The density of Mg2PN3 (Cmc2_1) is to be brought to 2.952 g/cm³, within 0.010 g/cm³, by choice of the biaxial strain in the (100) plane. Runs at several settings are calculated with MACE-MPA-0 in MACE 0.3.16. Runs can be performed at the following settings only: -2.4, -1.2, 0, +1.2 and +2.4 %.

At 0 %, a value of 3.046 g/cm³ is found in the first run. It is known that stretching a crystal usually lowers its density. With the current value too high, the search was therefore moved to +2.4 %, which gave 2.946 g/cm³.

The target of 2.952 g/cm³ is reached within the tolerance. No further settings were tried. Between the runs, interpolation gives about +2.26 % for exactly 2.952 g/cm³.